At what share of Ni replaced by Pd does the lattice parameter b of Ni2SiGe (Pmc2_1) come to 6.06 Å, within 0.03 Å? Calculations with PBEsol in VASP answer this. Results are available solely for 0, 25, 50, 75 and 100 %.

At 25 % the result is 5.79 Å. This is too low, and the direction is not yet known, so a second run is made at 0 %, giving 5.64 Å. A straight line through the last two runs reaches the target at about 70 %, and the nearest available setting, 75 %, gives 6.06 Å. The result matches the target of 6.06 Å within the tolerance, so the search ends after three runs.